Strain along [001] under uniaxial stress as a means of fixing the band gap of ZrHf3O8 (Pmm2)

Aim: to find the strain along [001] under uniaxial stress at which the band gap of ZrHf3O8 (Pmm2) reaches 4.219 eV, within 0.006 eV. Method: LDA calculations in VASP. The available settings are limited to -1, -0.5, 0, +0.5 and +1 %, and each run uses one of these.

The first run is made at 0 % and gives 4.296 eV. Above target, direction unknown. Second run at -0.5 %: 4.270 eV. Drawing a straight line through the two latest results puts the target near -1.48 %, so the next run is at -1 %. It gives 4.218 eV. The value is within the tolerance, which ends the search after three runs.